The question: at which strain along [11-20] under uniaxial stress does the uniaxial stress of HfSiC2 (P6_3mc) reach -6.705 GPa, within 0.600 GPa? We answer it with CHGNet 0.3.0 calculations in the chgnet package. Runs are possible only at -3, -1.5, +1.5 and +3 %.

At +1.5 %, the first run gives 2.149 GPa.

The current result is too high. We know that more stretching needs more tensile stress. So we move to -1.5 %. The result there is -3.061 GPa.

Draw a straight line through the last two points. It hits the target near -3.6 %. The next run is at -3 % and gives -6.825 GPa.

This is within the tolerance. The search ends after three runs.